To find out which pressure brought the density of W (bcc) to 19.51 g/cm³ (within 0.05 g/cm³), I did a series of calculations in LAMMPS 22 Jul 2025 with EAM. Runs were possible at 0, 4, 8, 12 and 16 GPa and at no other settings.

Starting at 8 GPa, I got 19.73 g/cm³. Since pressure raises the density and the current value was too high, the next run went to 4 GPa. That run gave 19.50 g/cm³. With that run inside the tolerance, the search was complete after two runs. By interpolation between the runs, the value of exactly 19.51 g/cm³ corresponded to roughly 4.17 GPa.